At which pressure does the Fermi velocity of Nb (bcc) attain 5.893 ×10⁵ m/s, within a tolerance of 0.010 ×10⁵ m/s? This question is addressed by r2SCAN calculations in GPAW. In the present work, only the settings 0, 2, 4, 6 and 8 GPa were accessible to calculation.

A first calculation is made at 0 GPa, giving 5.764 ×10⁵ m/s. A result that is too low at the outermost setting leaves only one direction open. The subsequent run therefore used 2 GPa, for which the value was 5.828 ×10⁵ m/s. A linear estimate from the last two runs gives about 4.0 GPa. The nearest setting that can be used is 4 GPa, yielding 5.889 ×10⁵ m/s. This value lies within the tolerance, and the search therefore ends after three runs.